Goal: an elastic constant C33 of 136.0 GPa, within 8.0 GPa, among 11 crystals that contain lutetium. Candidates are calculated singly with PET-OMat-S in UPET.

Table: mean nearest-neighbour distance for each candidate, taken from earlier calculations.

```
candidate   structure  mean nearest-neighbour distance (Å)
LuSc4N5          I4/m                                2.245
LuIn2Pt        P4/mmm                                3.029
LuGa2Pt        P4/mmm                                2.889
SrLuFe2O5      P4/mmm                                2.115
LuMnIn2Ni4       R-3m                                2.598
CsLu2AsC         P4mm                                2.676
LaLuAl2O6       P-3m1                                1.951
SmLuTe2          R-3m                                3.050
Lu2O3           P-3m1                                2.215
Lu2Al8Co       P4/mmm                                2.729
Lu3AsSe3          R3m                                2.778
```

For crystals that contain lutetium, earlier results link mean nearest-neighbour distance and elastic constant C33: where the mean nearest-neighbour distance is larger, the elastic constant C33 is mostly lower. This trend guides the choice.

The first candidate is LaLuAl2O6, with an elastic constant C33 of 259.7 GPa. This is too high, so the next candidate has a larger mean nearest-neighbour distance: LuMnIn2Ni4, at 2.598 Å. It gives 154.2 GPa. From a straight line through the two latest results, the target lies at a mean nearest-neighbour distance of roughly 2.710 Å. We take Lu2Al8Co, with 2.729 Å, and obtain 181.5 GPa. The result for Lu2Al8Co moved away from the target, against the rule of thumb. So the mean nearest-neighbour distance is not all that counts, and the search goes on. Since the result exceeds the target, the next candidate has a larger mean nearest-neighbour distance. This is LuGa2Pt (2.889 Å), which gives 131.6 GPa. Its value matches the target of 136.0 GPa within the tolerance, so this is the crystal we were looking for.